## Share of As replaced by Sb needed to reach a target shear modulus in GaAs (zinc blende)

The task is to find the share of As replaced by Sb at which GaAs (zinc blende) has a shear modulus of 32.86 GPa, to within 0.60 GPa. The calculations use PBEsol in VASP 6.6.1. The data set covers the settings 0, 25, 50, 75 and 100 % and no others.

We begin at 100 %, where the calculation gives 30.45 GPa. Run one used an extreme setting and fell short of the target. With only one direction left to try, 75 % came next and gave 32.77 GPa. That result is close enough to the target of 32.86 GPa, and no further runs are needed.